This section searches 10 titanium-doped crystals that contain silicon for a crystal with a substitution energy of -1.327 eV, to within 0.100 eV. Each candidate in turn is calculated in VASP with PBE.

The table that follows lists the change in volume per atom of each candidate, taken from earlier calculations.

| candidate | crystal structure | defect | change in volume (%) |
|---|---|---|---|
| TaSiC2 | P3m1 | Ti-doped, +1.5% biaxial strain in the (0001) plane, cell of 32 atoms | -0.406 |
| NbNiSi | half-Heusler | Ti-doped, cell of 24 atoms | -0.688 |
| SrCa2MgSi2 | P2_1/c | Ti-doped, cell of 24 atoms | -2.932 |
| ScVSi2S2 | P4mm | Ti-doped, cell of 24 atoms | 1.012 |
| TaWSi4 | C2/m | Ti-doped, cell of 36 atoms | -0.293 |
| Hf5Si3N | P6_3/mcm | Ti-doped, cell of 36 atoms | -0.863 |
| W3MoSi7Ge | Amm2 | Ti-doped, cell of 24 atoms | 0.358 |
| ZrSiO4 | I-4m2 | Ti-doped, −3.6% biaxial strain in the (001) plane, cell of 30 atoms | -1.640 |
| Sc2Si2O7 | C2/m | Ti-doped, cell of 33 atoms | -0.813 |
| SrNbRu2Si2 | P4mm | Ti-doped, cell of 24 atoms | -0.251 |

In the search that follows, one guide is the trend seen earlier for titanium-doped crystals that contain silicon: where the change in volume per atom is larger, the substitution energy is mostly lower.

The first candidate is Ti-doped ZrSiO4, whose substitution energy comes out at 0.237 eV. With the last value too high, Ti-doped SrNbRu2Si2 is taken next, as its change in volume per atom (-0.251 %) is larger. The calculation yields -1.075 eV. Above the target as it is, this result calls for a crystal with a larger change in volume per atom. The choice falls on Ti-doped W3MoSi7Ge, with 0.358 %, which gives -0.396 eV. Contrary to the rule of thumb, Ti-doped W3MoSi7Ge lies further from the target than the previous candidate. The change in volume per atom alone does not decide the outcome, and the search goes on. Being too high, the value points to a larger change in volume per atom. Accordingly, Ti-doped ScVSi2S2 (1.012 %) is calculated next, giving -1.416 eV. The crystal sought is therefore this one, found within the tolerance of the target after four runs.